The goal is a crystal with a work function of 4.342 eV. A deviation of up to 0.050 eV is accepted. There are 15 films that contain tellurium to choose from. We calculate them one by one with PBEsol in VASP 6.6.1.

The table below gives the mean nearest-neighbour distance of every candidate. These values come from earlier calculations.

```
candidate         crystal structure    film  mean nearest-neighbour distance (Å)
PdPtTe4(010)                   C2/m   6.1 Å                                 2.62
Ta4InTe4Se4(001)              F-43m  16.5 Å                                 2.60
PtTe(11-20)                    R-3m   7.9 Å                                 2.59
Bi2TeSe(11-20)                 R-3m   7.0 Å                                 2.97
FeTe2(001)                     Pnnm   7.7 Å                                 2.43
PdPtTe2(11-20)                P-3m1   4.2 Å                                 2.62
RhTe2(10-10)              CdI2 type  13.5 Å                                 2.59
NiTe(10-10)               NiAs type  13.8 Å                                 2.58
SnPb2TeSe2(010)                Immm  19.6 Å                                 2.97
Na2LiTe3(100)                  Cmcm   7.0 Å                                 2.97
LaTe2(100)                     Pma2  20.3 Å                                 3.16
LaTe(001)                 rock salt   6.4 Å                                 3.19
PdTe2(11-20)              CdI2 type  10.1 Å                                 2.61
ZnNiTe2(10-10)                P-3m1  14.6 Å                                 2.63
InTe(001)                 rock salt  12.3 Å                                 3.02
```

In earlier results for films that contain tellurium, the mean nearest-neighbour distance and the work function mostly move in opposite directions. A larger mean nearest-neighbour distance thus points to a smaller work function. This guides the choice.

For PtTe(11-20), the first candidate, the work function is 4.843 eV. The value exceeds the target. A larger mean nearest-neighbour distance is called for. Bi2TeSe(11-20) has 2.97 Å and gives 4.420 eV. From the last two results, a linear estimate gives a mean nearest-neighbour distance of about 3.04 Å. Among the remaining crystals, InTe(001) is nearest, at 3.02 Å. The calculation gives 4.373 eV. This is the crystal that was sought.